# Crystals of space group Aem2: locating a crystal with a prescribed band gap

Among 12 crystals of space group Aem2, the aim was to find one with a band gap of 2.832 eV within 0.100 eV. The band gap was calculated for one candidate at a time with PBE in Quantum ESPRESSO. Known values of the mean atomic mass for all candidates were as follows.

```
candidate    mean atomic mass (u)
AlGaIn2N4                    47.8
LaYCuO4                      50.8
ZnGa2Te4                    102.2
In2CdTe2Se2                 107.9
Zn4TeSe2S                    72.4
ScAlGaBN4                    26.1
Al2GaBN4                     23.8
BaTiSnPbO6                   60.7
GaCuSeS                      61.1
ZnGa2S4                      47.6
ZnCdSn2Sb4                  112.8
Sc2GaBN4                     28.3
```

Earlier results for crystals of space group Aem2 had shown a tendency for those with a higher mean atomic mass to have a smaller band gap, and the search made use of this.

Starting with AlGaIn2N4, we obtained 0.843 eV. As the last result was too low, the search moved to a lower mean atomic mass and took Al2GaBN4 (23.8 u), giving 3.025 eV. Fitting a straight line to the last two points gave a mean atomic mass of roughly 25.9 u for the target. The candidate nearest to this, ScAlGaBN4 (26.1 u), gave 2.811 eV. This crystal met the requirement, and the search ended after three runs.